**Matching a required net spin moment per atom within a set of crystals of space group F-43m that contain sulfur**

Among 9 crystals of space group F-43m that contain sulfur, a crystal with a net spin moment per atom of 0.383 μB (tolerance 0.020 μB) was sought. Each candidate was calculated in turn with PBE in VASP. Previously calculated mean nearest-neighbour distances of the candidates are listed below.

```
candidate  mean nearest-neighbour distance (Å)
Cr4AlCuS8                                 2.32
ZnCr4CdS8                                 2.40
LiCr4AlS8                                 2.34
Cr4InCuS8                                 2.40
V4AlS8                                    2.29
Cr4GaCuS8                                 2.33
MnZnCo4S8                                 2.28
Mn4ZnCdS8                                 2.35
VCr4CuS8                                  2.33
```

The candidates were ordered using a trend found in earlier results for crystals of space group F-43m that contain sulfur: those with a larger mean nearest-neighbour distance mostly had a larger net spin moment per atom.

A first calculation for Cr4InCuS8 returned 0.856 μB.

Too high. The next candidate, V4AlS8, had a smaller mean nearest-neighbour distance (2.29 Å) and gave 0.385 μB.

The search ended with V4AlS8, whose result of 0.385 μB met the target. It required two runs in all.